At what biaxial strain in the (001) plane would the density of BaTiO3 (cubic perovskite) reach 5.90 g/cm³, within 0.01 g/cm³? Calculations with PBE in GPAW 26.7.0 were used to find out. Only a fixed set of settings was available for the simulations: -1.6, -0.8, 0, +0.8 and +1.6 %.

The search began at −1.6 %, which gave 6.04 g/cm³. With the current value too high, the search drew on a basic fact: stretching a crystal usually lowers its density. Following it, the next run was made at −0.8 % and gave 5.98 g/cm³. According to a linear estimate from the last two points, the target lay at about +0.27 %. The run at 0 %, the nearest setting, gave 5.92 g/cm³. The result moved toward the target without reaching it, so the search continued to +0.8 %, which gave 5.86 g/cm³. Although 5.90 g/cm³ fell between the values for 0 % and +0.8 %, neither was within the tolerance, and no setting lay between them. 0 % was the closer, giving 5.92 g/cm³. A straight-line estimate between the pair placed the target at about +0.27 %.